Search over pressure for a target volume per atom in AlN (wurtzite)

For AlN (wurtzite), we searched for the pressure at which the volume per atom equals 10.332 Å³ to within 0.020 Å³, using PBEsol as implemented in GPAW. Runs could be performed only at 0, 2, 4 and 8 GPa.

The search begins at 0 GPa, with a result of 10.535 Å³.

At this point the value is too high. It is known that pressure lowers the volume per atom. Following this, we chose 2 GPa, which gives 10.433 Å³.

Fitting a straight line to the last two points gives an estimate of about 4.0 GPa. The next run is at the nearest available setting, 4 GPa, and gives 10.335 Å³.

That result lies within the tolerance, so the search stops after three runs.